### Finding the strain along [001] under uniaxial stress at which Mg3Al2N4 (C2/c) reaches a wanted volume per atom

This search targets a volume per atom of 11.009 Å³ (within 0.020 Å³) for Mg3Al2N4 (C2/c), varying the strain along [001] under uniaxial stress. All runs use PET-MAD-S 1.6 in UPET 0.3.1. Runs can be performed at -3, -1.5, 0, +1.5 and +3 %, but not at any intermediate setting.

Our first run is at 0 % and gives 10.850 Å³.

The result so far is too low. Since stretching a crystal usually gives it more volume, we move to +3 %, which gives 11.009 Å³. This lies within the tolerance, which completes the search.